We look among 10 crystals of space group R3c that contain selenium for one with a band gap of 0.95 eV, to within 0.04 eV. Each candidate is calculated separately with PBEsol in GPAW.

From earlier calculations, the volume per atom of each candidate is already known:

| candidate | volume per atom (Å³) |
|---|---|
| ZnGeSe3 | 21.20 |
| CaGeSe3 | 28.36 |
| CuGeSe3 | 20.17 |
| Cu3AsSe3 | 18.64 |
| MgGeSe3 | 22.32 |
| AlInSe3 | 22.62 |
| Na3AsSe3 | 24.38 |
| LiNbSe3 | 21.51 |
| AlBiSe3 | 24.66 |
| AlGaSe3 | 20.85 |

Earlier results for crystals of space group R3c that contain selenium show that those with a larger volume per atom mostly have a larger band gap. We use this to guide the choice of the next candidate.

The first candidate is AlInSe3, and its band gap comes out at 0.21 eV. The result falls short, so we pick AlBiSe3, with a larger volume per atom of 24.66 Å³. Its result is 0.95 eV. That result is within the tolerance, so this crystal is the one sought.